## Target formation energy in crystals of space group C2/m

Which of 12 crystals of space group C2/m has a formation energy of -1.65 eV/atom, within 0.09 eV/atom? We calculate the formation energy for one candidate at a time with r2SCAN in the unnamed plane-wave code. The table lists the mean nearest-neighbour distance of each candidate from earlier calculations.

| candidate | mean nearest-neighbour distance (Å) |
|---|---|
| CrWSi4 | 2.52 |
| ScAl3Ga2N6 | 2.03 |
| TaAg5 | 2.80 |
| ZrTiN2 | 2.16 |
| Ta2Nb3N5 | 2.16 |
| LiAu7O4 | 1.99 |
| Y2ScAg3O6 | 2.10 |
| Y3Sc2InN6 | 2.30 |
| GaIn2Ag3S6 | 2.40 |
| LaNbO4 | 1.99 |
| NiCuPd2Sn4 | 2.61 |
| Bi4SbIO4 | 2.47 |

The search relies on a rule for crystals of space group C2/m. From earlier results, those with a larger mean nearest-neighbour distance mostly show a higher formation energy. First candidate: NiCuPd2Sn4. Result: -0.30 eV/atom. The result is above the target. Next is Y3Sc2InN6, whose mean nearest-neighbour distance is smaller, at 2.30 Å. It gives -1.64 eV/atom. The search is complete. This is the crystal it was looking for.